Calculations with PET-OMAD-S+D3(BJ) in UPET are used to search 11 point defects in crystals that contain antimony for a substitution energy of −0.330 eV, within 0.050 eV. One candidate is calculated at a time. Earlier calculations provide the distance to the site's neighbours for each candidate. These values are given in the following table.

```
candidate    crystal structure                      defect  mean distance to neighbours (Å)
Sb4Te3Se3                  P-1   S-doped, cell of 30 atoms                           2.9044
Sb2Te2S                   P3m1  Cl-doped, cell of 45 atoms                           2.9246
Al2Ga3SbAs4                R3m   C-doped, cell of 30 atoms                           2.0182
Al5In2Sb6As                 Cm  Pb-doped, cell of 28 atoms                           2.8687
BiSb5Te6                  P3m1  Pb-doped, cell of 36 atoms                           3.1149
BiSbTe2Se                  R3m  Pb-doped, cell of 35 atoms                           3.0473
Al5GaSb6                  P3m1  Sn-doped, cell of 36 atoms                           2.7816
Sb2Te2Se                  C2/m  Cl-doped, cell of 30 atoms                           3.1077
In2SbP                   P-4m2  Si-doped, cell of 32 atoms                           2.5356
Al4Sb2AsP                P-42m  Cd-doped, cell of 32 atoms                           2.6390
Bi2Sb2Se3S3                R3m  Cl-doped, cell of 30 atoms                           3.0548
```

For point defects in crystals that contain antimony, earlier results indicate that the substitution energy is mostly lower where the distance to the site's neighbours is larger. This trend is used to select the next candidate.

Starting with Si-doped In2SbP, the calculation yields a substitution energy of 0.798 eV. The result lies above the target, so Cl-doped Sb2Te2S is taken next because of its larger distance to the site's neighbours of 2.9246 Å. It gives −0.338 eV. This crystal meets the target of −0.330 eV within the tolerance and is the one sought.